**Tuning the volume per atom of TeSeO6 (R-3) by strain along [0001] under uniaxial stress**

For TeSeO6 (R-3), the strain along [0001] under uniaxial stress that gives a volume per atom of 10.579 Å³, within 0.004 Å³, is sought with PBEsol calculations in the unnamed code. Available settings for runs: -1.2, 0, +1.2 and +2.4 %, and none in between.

Run one: 0 %, with 10.599 Å³. It is known that stretching a crystal usually gives it more volume. With the current value too high, the next setting is -1.2 %, giving 10.576 Å³. That is close enough to 10.579 Å³, within tolerance, so no further run is made. Interpolating between runs puts exactly 10.579 Å³ at about -1.04 %.